**The longitudinal speed of sound as a search criterion across crystals that contain oxygen**

The goal is a longitudinal speed of sound of 7.317 km/s, within 0.200 km/s. We test 9 crystals that contain oxygen one by one, using PW91 in GPAW 26.7.0. For each candidate, the known mean atomic mass is given below.

| candidate | structure | mean atomic mass (u) |
|---|---|---|
| MgZnO2 | P4/mmm | 30 |
| MgO | rock salt | 20 |
| HgO | zinc blende | 108 |
| BaSnO3 | cubic perovskite | 61 |
| CdO | zinc blende | 64 |
| ZnO | zinc blende | 41 |
| BaCaSn2O6 | Fm-3m | 51 |
| HgO | wurtzite | 108 |
| CaSnO3 | cubic perovskite | 41 |

Among crystals that contain oxygen, those with a higher mean atomic mass mostly have a lower longitudinal speed of sound, according to earlier results. The search uses this trend. The search begins with ZnO, which gives 5.822 km/s. Since the value is too low, we try MgO. Its mean atomic mass of 20 u is lower. The result is 9.433 km/s. Linear estimate: a mean atomic mass of about 32 u. Nearest remaining candidate: MgZnO2, at 30 u. Result: 7.416 km/s. It meets the target within the tolerance. The search ends after three runs.